# Finding the strain along [0001] under uniaxial stress that gives Ba3AsPO8 (R3m) a wanted minimum direct gap

At which strain along [0001] under uniaxial stress does the minimum direct gap of Ba3AsPO8 (R3m) reach 5.352 eV, within 0.009 eV? We answer this with r2SCAN calculations in VASP. Only the settings 0, +1.5, +3 and +4.5 % are available for runs.

Start with 0 %: the result is 5.407 eV. The first result, taken at an end of the range, was too high. That leaves settings on one side only, so we go on with +3 %, which yields 5.282 eV. A linear estimate from the last two runs points to about +1.3 %, so we run at +1.5 %, the closest setting, and get 5.346 eV. That is close enough to the target of 5.352 eV, and we are done after three runs.